Goal: find which of 10 crystals with the cubic perovskite structure has a minimum direct gap of 2.2 eV, within 0.1 eV. We calculate the minimum direct gap one candidate at a time with HSE06@PBE in GPAW. Before these calculations, another method, PBEsol, relaxes the crystal structures.

The table below gives the mean atomic mass, known in advance, for each candidate.

```json
[
  {"candidate": "MgAgF3", "mean atomic mass (u)": 38},
  {"candidate": "LaAlO3", "mean atomic mass (u)": 43},
  {"candidate": "KTaO3", "mean atomic mass (u)": 54},
  {"candidate": "BaAgF3", "mean atomic mass (u)": 60},
  {"candidate": "KSrH3", "mean atomic mass (u)": 26},
  {"candidate": "BaNaF3", "mean atomic mass (u)": 43},
  {"candidate": "CsGeBr3", "mean atomic mass (u)": 89},
  {"candidate": "MgHfO3", "mean atomic mass (u)": 50},
  {"candidate": "KPbBr3", "mean atomic mass (u)": 97},
  {"candidate": "TlSnF3", "mean atomic mass (u)": 76}
]
```

The choice follows a trend from earlier results: in crystals with the cubic perovskite structure, the mean atomic mass and minimum direct gap mostly move in opposite directions, so a higher mean atomic mass points to a smaller minimum direct gap.

1. The calculation for BaNaF3, our first pick, gives 8.4 eV.
2. We need a lower value and turn to KPbBr3, with a higher mean atomic mass of 97 u. It returns 2.0 eV.
3. From the last two results, a straight line places the target at a mean atomic mass of about 95 u. CsGeBr3, with 89 u, lies closest and yields 0.8 eV.
4. Against expectation, CsGeBr3 takes us further from the target. Clearly the mean atomic mass is not the only factor. We carry on. We need a higher value and turn to TlSnF3, with a lower mean atomic mass of 76 u. It returns 2.2 eV.

That matches 2.2 eV, and the search ends with this crystal after four runs.